Looking for the biaxial strain in its plane that puts the mean nearest-neighbour distance of ScSbTeSe2 (single layer) at 2.826 Å to within 0.001 Å, using MACE-MPA-0 calculations in MACE 0.3.16. The available settings are limited to 0, +0.5, +1 and +2 %, and the answer must be sought among these.

Starting point 0 %, result 2.821 Å. The value so far is too low. Since stretching a crystal usually moves its atoms apart, the next run uses +1 %, which gives 2.831 Å. Drawing a straight line through the last two points puts the target near +0.50 %. So next is +0.5 %: 2.826 Å. +0.5 % does it, with 2.826 Å. That is three runs in total.